A crystal with a maximum zone-centre phonon frequency without LO shift of 163.4 cm⁻¹, to within 40.0 cm⁻¹, is to be found among 12 crystals of space group P-42m. Each candidate is calculated in turn with PET-OMat-S in UPET.

Earlier calculations provide the volume per atom of every candidate. The values are shown below.

```
candidate    volume per atom (Å³)
Al4As2PN                    18.85
Zn3Sn3As4                   26.39
Zn3Al5Au4                   18.76
ScAlGa2N4                   12.20
Al5Ga2InN8                  11.51
ZnGa6SiN8                   11.49
Mn3PtF8                     12.71
AlGa2AsN4                   12.46
Zr4H5                       11.85
Mn4H5                        7.61
Cd3Cu3P4                    19.68
Mg2CdCu3As4                 20.71
```

The choice was guided by earlier results for crystals of space group P-42m, in which the maximum zone-centre phonon frequency without LO shift is mostly lower where the volume per atom is larger.

First, Mn3PtF8 is calculated, giving a maximum zone-centre phonon frequency without LO shift of 402.0 cm⁻¹.

A crystal with a larger volume per atom is required, as the last value is too high. Zn3Al5Au4, whose volume per atom is 18.76 Å³, yields 286.9 cm⁻¹.

A straight line through the last two results puts the target at a volume per atom of about 25.25 Å³. Of the remaining candidates, Zn3Sn3As4 comes closest with 26.39 Å³, and it gives 162.3 cm⁻¹.

The target of 163.4 cm⁻¹ is matched within the tolerance by this crystal, and the search was closed after three runs.